At which share of Rb replaced by Li does the lattice parameter a of RbI (rock salt) reach 6.9295 Å, within 0.0700 Å? This question is answered by calculations with rev-vdW-DF2 in CP2K. The setup permits calculations at 0, 25, 50, 75 and 100 %, and no other values can be chosen.

We begin at 75 % and obtain 6.5564 Å. Too low so far. To find out which way the value moves, we try 25 % and obtain 7.1453 Å. A straight line through the last two runs reaches the target at about 43 %. The nearest available setting is 50 %, which gives 6.8968 Å. This result lies within the tolerance of the target, and the search ends here.